The pressure at which the minimum direct gap of GaAgTe2 (I-42d) reaches 0.440 eV, within 0.010 eV, was sought by calculations at the WC level with SIESTA 5.4.2. All structures had been relaxed previously, using HSE06. For this search, computations are limited to the settings 0, 0.5, 1 and 2 GPa.

At 0 GPa, a value of 0.322 eV was obtained in the first run. A value below the target was obtained in the first run, which used a setting at one end of the range. The search is therefore continued on the one remaining side, with 1 GPa. The result is 0.398 eV. The last two results, joined by a straight line, place the target at about 1.55 GPa. At 2 GPa, the nearest setting available, 0.470 eV was obtained. No setting reaches the target within the tolerance. The target of 0.440 eV lies between the results for the neighbouring settings 1 GPa and 2 GPa, but neither result is close enough. The closest is obtained with 2 GPa, at 0.470 eV. A straight line between the two results reaches the target at about 1.58 GPa.